### Screening crystals of space group C2/m for a chosen formation energy

Here is a search problem. Which of these 11 crystals of space group C2/m has a formation energy of -0.2048 eV/atom to within 0.0400 eV/atom? We answer it with SIESTA 5.4.2 at the vdW-DF-cx level, one candidate after another.

From earlier calculations we already know the volume per atom of every candidate:

| candidate | volume per atom (Å³) |
|---|---|
| Ta2SeS4 | 19.80 |
| CuAsBr4 | 26.01 |
| HfTiN2 | 10.58 |
| Hg2Pb3S5 | 24.05 |
| Na5In3O4 | 17.72 |
| HgPSe3 | 25.27 |
| HfW3N4 | 10.45 |
| Hg2Pb3Te5 | 31.47 |
| GaCuI4 | 30.88 |
| Hg2Pb3Se5 | 26.79 |
| Ge6Te3Se2S | 24.38 |

For crystals of space group C2/m, earlier results show the volume per atom and the formation energy mostly rising together, so a larger volume per atom suggests a higher formation energy. That guides our choice.

1. Our first calculation is for HgPSe3, and it gives a formation energy of -0.1563 eV/atom.
2. Since the result exceeds the target, the next candidate has a smaller volume per atom. This is Ge6Te3Se2S (24.38 Å³), which gives -0.2091 eV/atom.

This crystal meets the target, and we have found it after two runs.